**Searching films with (100) faces for a target ionisation energy**

To find which of 11 films with (100) faces reaches an ionisation energy of 7.9 eV within 0.1 eV, calculations with r2SCAN in VASP are made candidate by candidate. Before these calculations, the structures were relaxed with another method, PBEsol. Listed below is the band gap of each candidate, taken from earlier calculations.

```
candidate         crystal structure                    film  band gap (eV)
Ag2GeS3(100)                 Cmc2_1                  11.7 Å           1.44
HfSiO4(100)                  P4/nbm                  10.1 Å           4.50
Si5C(100)                     I-4m2         3.6 Å, H-capped           1.14
CuAgS(100)                     Cmcm                   7.8 Å           1.73
MgZnHg3Te5(100)                Imm2                   9.1 Å           1.32
Cs2SnBrCl5(100)                I4mm                  14.8 Å           2.81
SrZnNF(100)                  P4/nmm                   3.7 Å           1.17
CdPb3Te4(100)                  C2/m                  14.6 Å           1.05
MgCd4Te3Se2(100)              I-4m2                   9.0 Å           1.87
In2BSb3(100)                   Imm2                   4.2 Å           1.07
Hf3Se2O4(100)                     –  8 Å, Se at the surface           1.16
```

For films with (100) faces, earlier results indicate that the ionisation energy is mostly higher where the band gap is larger. The search uses this as a guide.

Calculated first, Ag2GeS3(100) gives 5.8 eV.

That is too low, so a crystal with a larger band gap comes next: MgCd4Te3Se2(100), whose band gap is 1.87 eV. It gives 5.6 eV.

Here the rule of thumb fails: MgCd4Te3Se2(100) moved the result away from the target, and the band gap is clearly not all that counts. The search proceeds. Next, because the value is too low, comes Cs2SnBrCl5(100), whose band gap of 2.81 eV is larger. Its result is 7.3 eV.

Too low a result calls for a larger band gap, and HfSiO4(100), with 4.50 eV, gives 7.9 eV.

Since this is within the tolerance of the target value, this crystal is the one that was looked for, found after four runs.